**Finding the share of As replaced by N at which BAs (zinc blende) has the desired longitudinal speed of sound**

The aim is to find the share of As replaced by N at which the longitudinal speed of sound of BAs (zinc blende) comes to 7.935 km/s, within 0.300 km/s. Calculations with PBEsol in Quantum ESPRESSO are used for this. The runs are restricted to the settings 0, 25, 50, 75 and 100 %. Intermediate values cannot be computed.

The initial run at 25 % gives a value of 8.468 km/s. This is too high. One run does not show which direction to take, so a second run is made at 50 %. It gives 9.514 km/s. The change moved away from the target. A run on the other side, at 0 %, gives 7.731 km/s. Since this is within the tolerance, the search is closed, having taken three runs in total. An interpolation between the runs places the exact target of 7.935 km/s at about 6.9 %.

A summary of the runs, in the sequence in which they were made, is given below.

\begin{tabular}{lr}
\hline
share replaced (\%) & longitudinal speed of sound (km/s) \\
\hline
25 & 8.468 \\
50 & 9.514 \\
0 & 7.731 \\
\hline
\end{tabular}